Tuning the volume per atom of CaHfNi4Si4 (C2/m) by strain along [100] under uniaxial stress

At which strain along [100] under uniaxial stress does CaHfNi4Si4 (C2/m) reach a volume per atom of 14.432 Å³, within 0.008 Å³? We answer this with PET-OMat-S calculations in UPET. The available settings are -2, -1, 0, +1 and +2 %, and runs are limited to these.

Starting at 0 %, the calculation yields 14.353 Å³. So far the result is too low. Given that stretching a crystal usually gives it more volume, +1 % is the natural next step, and it gives 14.393 Å³. Drawing a straight line through the last two points puts the target near +2.0 %. We run the closest available setting, +2 %, and get 14.433 Å³. Since this falls within the tolerance, no further run is needed.